Question: at which biaxial strain in the (001) plane does the minimum direct gap of SiGe2SnO8 (Pmmm) reach 3.68 eV, within 0.04 eV? Calculations with PBE0@PBE in GPAW answer it. A relaxation with PBE preceded these calculations. The calculations can be done at -1.5, -0.75, 0, +0.75 and +1.5 % and at no other setting.

At -0.75 %, the first run gives 4.11 eV. The result exceeds the target. To find the direction, a second run is made at +0.75 %. Result: 3.70 eV. The result is close enough to the target 3.68 eV. No further run is needed.